Ti (hcp): solving for the uniaxial strain along z at a given energy above the undeformed crystal

Find the uniaxial strain along z for which the energy above the undeformed crystal of Ti (hcp) is 6.6 meV/atom, to within 0.4 meV/atom. The energy above the undeformed crystal comes from r2SCAN calculations in the unnamed code. The available settings are +0.5, +1, +1.5, +2, +2.5 and +3 %. There are no runs at any other setting.

The first calculation, at +2 %, yields 4.1 meV/atom. We know that the energy rises as the crystal is deformed further. With the current value too low, that points to +2.5 %, and the run there gives 6.4 meV/atom. Inside the tolerance. The search finishes after two runs.